## Crystals that contain tellurium screened for a wanted density of states near the Fermi level

Which of 12 crystals that contain tellurium has a density of states near the Fermi level of 1.03 states/eV per atom, within 0.03 states/eV per atom? We calculated the density of states near the Fermi level with rev-vdW-DF2 in VASP, one candidate at a time. Earlier calculations provide the volume per atom for all candidates. The table lists them.

```
candidate   structure  volume per atom (Å³)
PtMoTe4          P2/m                 25.80
ZrWSnTe6         P3m1                 28.96
TiMoTe4          P2/m                 25.51
GaCuTeSe         I4mm                 20.50
Re2Te3S          P3m1                 23.06
ZrPdTe4         P-3m1                 27.52
CoTe2        P6_3/mmc                 23.13
Ga2Ge2Te5       P-3m1                 27.16
CdSnTeS          Amm2                 26.78
FeTe        rock salt                 19.69
TaPtTe2Se2       P3m1                 24.87
VMoTe4          P-6m2                 25.18
```

The choice of candidates followed a trend from earlier results for crystals that contain tellurium. In these, the density of states near the Fermi level mostly falls as the volume per atom rises. For TiMoTe4, the first candidate, the density of states near the Fermi level is 0.76 states/eV per atom. To raise the result, we chose TaPtTe2Se2, whose volume per atom is smaller (24.87 Å³). This gives 0.49 states/eV per atom. With TaPtTe2Se2, the value moved away from the target. The volume per atom is therefore not all that matters, and we continued the search. To raise the result, we chose Re2Te3S, whose volume per atom is smaller (23.06 Å³). This gives 1.02 states/eV per atom. The result is within the tolerance, so the search ends with this crystal after three runs.